### Matching a target surface energy within films with (11-20) faces

Which of 11 films with (11-20) faces has a surface energy of 2.93 J/m², within 0.10 J/m²? The surface energy is calculated with PET-MAD-S 1.6 in UPET 0.3.1, one candidate at a time. Earlier calculations have already determined the mean nearest-neighbour distance of each candidate. These values are listed here.

```
candidate           crystal structure    film  mean nearest-neighbour distance (Å)
InCuSeS(11-20)                   P3m1   4.0 Å                               2.3650
Hg2TeSe(11-20)                    R3m   4.5 Å                               2.6524
Pb5SeS4(11-20)                   R-3m   8.6 Å                               2.7460
Si2GeC(11-20)                     R3m   5.1 Å                               2.0506
HfAlN2F(11-20)                  P-6m2  10.0 Å                               1.8463
Ca2SbCl(11-20)                   P3m1   4.6 Å                               2.8016
Si3Ge3Sn2C2(11-20)                R3m   5.6 Å                               2.1379
TaWN2(11-20)                    P-6m2   7.2 Å                               2.1138
TiNbC2(11-20)                    R-3m   6.2 Å                               2.0674
ZnPtSn2(11-20)                  P-3m1   6.6 Å                               2.6315
TiWN(11-20)                      P3m1   4.5 Å                               1.9984
```

For films with (11-20) faces, earlier results suggest that a larger mean nearest-neighbour distance usually comes with a lower surface energy, so the choice follows that trend. For TaWN2(11-20), chosen first, the result is 2.39 J/m². The last value is too low. Choosing a smaller mean nearest-neighbour distance leads to TiWN(11-20), with a mean nearest-neighbour distance of 1.9984 Å, which gives 2.98 J/m². The search ends here after two runs: this crystal meets the target.